To find which of 16 crystals that contain indium has an effective hole mass within 0.020 mₑ of 0.276 mₑ, I calculated the candidates in turn with PBEsol, using SIESTA. The atomic positions and cells were taken from a prior r2SCAN relaxation. For each candidate, the minimum direct gap is known from calculations done before:

| candidate | structure | minimum direct gap (eV) |
|---|---|---|
| YInN2 | I4_1/amd | 1.3 |
| YSc2InN4 | Cmmm | 0.7 |
| Sc3AlInN5 | R3m | 1.6 |
| YSc4InN6 | C2/m | 1.4 |
| Sc4InN5 | I4/m | 1.4 |
| Sc2In2BN5 | R3m | 1.3 |
| Sc2InN3 | P-3m1 | 1.4 |
| Y2ScInN4 | P4mm | 0.3 |
| Sc2AlInN4 | Cmmm | 0.8 |
| Y3AlInN5 | Cm | 1.6 |
| ScInO3 | R3m | 2.1 |
| In2HgS4 | I-4 | 1.3 |
| Sc2GaIn2N5 | R3m | 1.4 |
| Y2ScInN4 | Cm | 1.3 |
| Sc2AlIn2N5 | R3m | 1.5 |
| AlInAs2 | P-4m2 | 0.8 |

Earlier results for crystals that contain indium show that those with a larger minimum direct gap mostly have a larger effective hole mass, so I used that to guide my choice.

I began with YSc4InN6 and found an effective hole mass of 0.452 mₑ.

Too high. Next I took Sc2AlInN4, whose minimum direct gap is smaller (0.8 eV), and got 0.289 mₑ.

So this one fits, and I did not need to look further.